This part of the report searches for the biaxial strain in the (001) plane that gives MgSiO3 (Cmcm) a median optical transition energy of 16.043 eV, within 0.040 eV, based on calculations with HSE06 in VASP. Only the settings -3, -2, -1 and 0 % were available for the runs.

The search begins at 0 %, where the result is 15.752 eV. A value below the target was obtained in the first run, which used a setting at one end of the range. The search is therefore continued on the one remaining side, with -1 %. The result is 15.965 eV. The previous step went the right way without getting far enough, and so the next run at -2 %, further on, gives 16.165 eV. Neither -2 % nor -1 % meets the tolerance, although the target of 16.043 eV lies between their results and the two settings are neighbours. The closest result is 15.965 eV, from -1 %. Drawing a straight line between both results gives about -1.4 % for the target.